Using PET-MAD-S 1.6+D3(BJ) in UPET 0.3.1, we calculate the volume per atom of 14 crystals that contain germanium one at a time until one lies within 0.8 Å³ of 10.0 Å³. The mean atomic mass of every candidate is already known and is listed below.

\begin{tabular}{lrr}
\hline
candidate & structure & mean atomic mass (u) \\
\hline
GeSnSb4Te8 & Cm & 121.4 \\
GeSnSe3S & Pm & 76.7 \\
Si6GeC5 & P31m & 25.1 \\
ZnCdGeS4 & Imma & 54.1 \\
Mg4SiGe & P4/mmm & 33.0 \\
GeO2 & I4\_1/amd & 34.9 \\
Si8GeSnC10 & Pm & 26.8 \\
BaScGeH & P-6m2 & 64.0 \\
GeSe2 & Ibam & 76.9 \\
Si3GeSn2N8 & Pm & 36.2 \\
ZrZn4SiGeSnN8 & P1 & 42.8 \\
In2SiGeO7 & Cm & 40.2 \\
Si2GeN4 & Imma & 26.4 \\
Ti3Pt3SiGe2 & C222\_1 & 100.2 \\
\hline
\end{tabular}

For crystals that contain germanium, earlier results link a higher mean atomic mass to a larger volume per atom in most cases. The choice of candidates follows this rule. The search begins with ZrZn4SiGeSnN8, which gives 12.0 Å³. The result exceeds the target. We pick a crystal with a lower mean atomic mass, GeO2 at 34.9 u, and obtain 10.2 Å³. This crystal is the one that was looked for, and the search ends.